Which of these 12 films that contain indium has an electron affinity of 3.97 eV, give or take 0.03 eV? We go through them one by one, computing the electron affinity with PBE+D3(BJ) in Quantum ESPRESSO 7.5. The starting point is a set of structures relaxed with PBEsol, a different method from the one behind these results. To start with, this is the band gap of each candidate from earlier calculations:

| candidate | crystal structure | film | band gap (eV) |
|---|---|---|---|
| InAs(110) | – | 9 Å, As at the surface | 0.86 |
| InSb(110) | zinc blende | 13.9 Å | 0.56 |
| In2AsP(11-20) | R3m | 8.5 Å | 1.08 |
| In3As2N(100) | Imm2 | 8.0 Å | 0.78 |
| In2SbAs(110) | – | 9 Å, Sb at the surface | 0.64 |
| GaInSbN(11-20) | P3m1 | 7.7 Å | 0.20 |
| InN(10-10) | wurtzite | 12.3 Å | 0.21 |
| In2O3(0001) | R-3c | 4.9 Å | 1.23 |
| InAlN2(11-20) | P3m1 | 8.3 Å | 1.03 |
| InAgTeS(11-20) | R3m | 4.0 Å | 2.53 |
| AlInP2(11-20) | R3m | 4.0 Å | 2.03 |
| GaInP2(100) | Pmn2_1 | 8.0 Å | 1.36 |

We lean on earlier results for films that contain indium here, which show that those with a larger band gap mostly have a smaller electron affinity.

Our first pick is In3As2N(100). It comes out at 4.26 eV. The value lies above the target. A crystal with a larger band gap should help, so In2O3(0001) (1.23 eV) is next, giving 4.34 eV. For In2O3(0001) the rule of thumb fails, and the result drifts away from the target. So the band gap isn't everything, and we carry on. We're above the target, so we pick AlInP2(11-20), whose band gap of 2.03 eV is larger. That gives 3.69 eV. We're below the target, so we pick GaInP2(100), whose band gap of 1.36 eV is smaller. That gives 3.95 eV. The result for GaInP2(100) is 3.95 eV, close enough to 3.97 eV, and that took four runs in total.